Finding a crystal with a wanted band gap among crystals that contain germanium

Using PBE0@PBE in GPAW, we will calculate the band gap of 12 crystals that contain germanium one by one until we find one at 3.04 eV, allowing a deviation of 0.10 eV. One detail to keep in mind is that the crystal structures were relaxed with LDA before these calculations were made.

We already know the mean atomic mass of all candidates. It is listed below.

| candidate | mean atomic mass (u) |
|---|---|
| Cs2GePbI6 (Pmc2_1) | 130.7 |
| ZrSi2GeN4O2 (P1) | 30.8 |
| Si3GeSe4S4 (P1) | 50.1 |
| Ge3N4 (I-43d) | 39.1 |
| Mg2SiGeO6 (R3) | 24.5 |
| SiGeO4 (I4_1md) | 27.5 |
| GeC (P6_3mc) | 42.3 |
| GeSe2 (Fdd2) | 76.9 |
| Ge3N4 (P31c) | 39.1 |
| Cs4GeSnPb2I12 (Pm) | 133.0 |
| Ge2TeS (Cm) | 76.2 |
| SiGeSe2S2 (P1) | 53.8 |

For crystals that contain germanium, earlier results show a common pattern: when the mean atomic mass is higher, the band gap is mostly smaller. Let's use that to pick candidates.

1. First on the list is SiGeO4, which gives a band gap of 6.07 eV.
2. That is too high, so next is a crystal with a higher mean atomic mass: GeSe2, at 76.9 u. It gives 3.02 eV.

Here we have found the crystal we wanted, after two runs.